This part of the work searches over share of Cd replaced by Mg for CdS (wurtzite) until its volume per atom matches 23.6 Å³ to within 0.2 Å³, using PBEsol calculations in VASP. We can carry out the calculations at 0, 16.7, 66.7, 83.3 and 100 %, and at no other settings.

We started at 0 % and got 24.8 Å³.

A value that is too high from the very end of the range narrows things down to one side. Our next run therefore used 66.7 %, and it returned 23.2 Å³.

With the target somewhere between the runs at 0 % and 66.7 %, we picked 16.7 %, which lies between them. It comes out at 24.4 Å³.

No setting meets the tolerance. The neighbours 16.7 % and 66.7 % bracket the target of 23.6 Å³, with 66.7 % nearer at 23.2 Å³. Drawing a straight line between their results, we would expect 23.6 Å³ at about 50 %.